Which of 10 crystals of space group I-4 has an effective electron mass of 0.10 mₑ, within 0.02 mₑ? We calculate the effective electron mass for one candidate at a time, using PBE in GPAW. These results rest on structures relaxed with r2SCAN, which is another method than the one used here.

The band gap of each candidate has been calculated before. These results are collected below.

| candidate | band gap (eV) |
|---|---|
| AlGaCdS4 | 2.470 |
| ZnGaInTe4 | 1.014 |
| Ga2CdS4 | 2.259 |
| Be4HgTe5 | 1.976 |
| Zn4HgTe5 | 0.821 |
| Mg4HgTe5 | 1.601 |
| BPO4 | 7.640 |
| SnSiO4 | 3.374 |
| SiGeO4 | 4.926 |
| Cd4HgTe5 | 0.395 |

In earlier results for crystals of space group I-4, crystals with a larger band gap mostly show a larger effective electron mass. The choice of candidate follows this trend.

1. The search opens with Mg4HgTe5, whose effective electron mass turns out to be 0.16 mₑ.
2. That is too high, so next we pick a crystal with a smaller band gap: Zn4HgTe5, at 0.821 eV. It gives 0.06 mₑ.
3. Drawing a straight line through the last two results, we expect the target near a band gap of 1.133 eV. The closest remaining candidate is ZnGaInTe4 at 1.014 eV, and it gives 0.10 mₑ.

We are now within the tolerance, so this is the crystal the search was meant to find.